For ZrTiH2 (Pm), which share of Zr replaced by Hf gives a lattice parameter c of 7.7427 Å, within 0.0040 Å? I find out by running SevenNet-l3i5 calculations in SevenNet 0.13.0. Keep in mind that the calculations cover just 0, 33.3, 66.7 and 100 %. Values in between were not computed.

My first run, at 0 %, gives 7.7931 Å. My first run already used a setting at one end of the range, and its value came out too high. That leaves only settings on one side, so I try 66.7 % next. It gives 7.7530 Å.

The direction is right but the step was not large enough. I continue to 100 % and obtain 7.7353 Å. The search ends without a match. The target of 7.7427 Å lies between the results for 66.7 % and 100 %, which are neighbours, yet both miss the tolerance. I report 100 % as the closest, with 7.7353 Å. Interpolating linearly between the two gives about 86 %.

Here are all of these runs in one table, in the order I carried them out.

| share replaced (%) | c (Å) |
|---|---|
| 0 | 7.7931 |
| 66.7 | 7.7530 |
| 100 | 7.7353 |